We want the biaxial strain in the (0001) plane at which FeSe (NiAs type) has a net spin moment per atom of 1.14 μB. A deviation of up to 0.01 μB is acceptable. The calculations use LDA in SIESTA. The crystal structures were relaxed beforehand with PBE. Only the settings -1.5, -0.75, 0, +0.75 and +1.5 % are available for the calculations.

We begin at 0 %. The result is 1.18 μB.
The value exceeds the target. We do not yet know the direction of change, so a second run is made at -1.5 %. The result is 1.14 μB.
The result agrees with the target 1.14 μB within the tolerance. We stop after two runs.